It was to be found which of 14 crystals with the fcc structure reaches an elastic constant C11 of 82.1 GPa, within 10.0 GPa. For this, the candidates were calculated one at a time with PET-OMAD-S, using UPET.

Earlier calculations have already provided the volume per atom of every candidate. These values are listed here:

| candidate | volume per atom (Å³) |
|---|---|
| Tc | 14.1 |
| Ir | 14.0 |
| Ba | 58.6 |
| K | 71.0 |
| Zr | 22.2 |
| Mg | 22.5 |
| Zn | 14.2 |
| Pb | 30.1 |
| Ca | 40.5 |
| Sr | 52.0 |
| Ti | 16.7 |
| Hf | 21.6 |
| Sn | 26.3 |
| Pt | 15.0 |

For crystals with the fcc structure, a larger volume per atom has been found in earlier results to go mostly with a lower elastic constant C11. The choice was guided by this. The first candidate taken was Mg, and its elastic constant C11 came out as 54.3 GPa. Too low, so the search moved to a smaller volume per atom, choosing Hf at 21.6 Å³. It gave 124.7 GPa. To bring the result down, Zr was taken next, as its volume per atom of 22.2 Å³ is larger. It gave 77.0 GPa. This lies within the tolerance, and the search was stopped after three runs, with this crystal as the result.